The task: find the biaxial strain in the (001) plane that gives TaC (rock salt) a density of 14.9 g/cm³, within 0.1 g/cm³. We use PET-OMAD-S in UPET. The available runs use -0.8, 0, +0.8 and +1.6 %, and nothing lies in between.

The search begins at 0 %, which gives 14.6 g/cm³. The current result is too low. Since stretching a crystal usually lowers its density, the next run moves to -0.8 %, which gives 14.8 g/cm³. The result falls within the tolerance, which completes the search.